Setting the density of YIr (CsCl type) by varying the share of Ir replaced by Ag

Using VASP with PBEsol, runs at several settings were made to find the share of Ir replaced by Ag at which the density of YIr (CsCl type) is 12.1 g/cm³, within 0.2 g/cm³. Only the settings 0, 33.3, 66.7 and 100 % were available for the runs.

A first run was made at 66.7 % and gave 8.7 g/cm³.
Since the value is too low and a single run cannot tell which direction to move in, a second run at 33.3 % was needed, and it gives 10.3 g/cm³.
Since the last change moved the value the right way but not far enough, I went further to 0 %, where the result is 12.1 g/cm³.
Since this result lies within the tolerance, the search was complete after three runs.